Searching crystals of three elements for a given formation energy

Here the aim is to find, among 10 crystals of three elements, one with a formation energy of -2.303 eV/atom, within 0.080 eV/atom. The calculations use SevenNet-0+D3(BJ) in SevenNet 0.13.0 and cover one candidate at a time.

For each candidate, the volume per atom is already known from earlier calculations. The following table gives these values.

```
candidate	structure	volume per atom (Å³)
LuIn3O6	R3	13.2
Mg3Zn2O5	Immm	9.6
In2SbAs	Pmm2	31.6
ZrHf4S10	C2/m	21.5
AlGa3P4	Cm	20.2
TaCuO3	R-3c	11.1
Cd2PCl	P3m1	28.1
AgBF4	Cmcm	13.7
Sb4Se3S3	Pmn2_1	24.8
Bi3AsO7	P-1	14.1
```

Earlier results for crystals of three elements show that those with a larger volume per atom mostly have a higher formation energy. This guides the choice.

The first candidate is Bi3AsO7. Its formation energy comes out as -1.359 eV/atom. This is too high. So the next candidate should have a smaller volume per atom. It is Mg3Zn2O5, with a volume per atom of 9.6 Å³. It gives -2.285 eV/atom. The value is close enough to -2.303 eV/atom. This crystal is therefore the answer.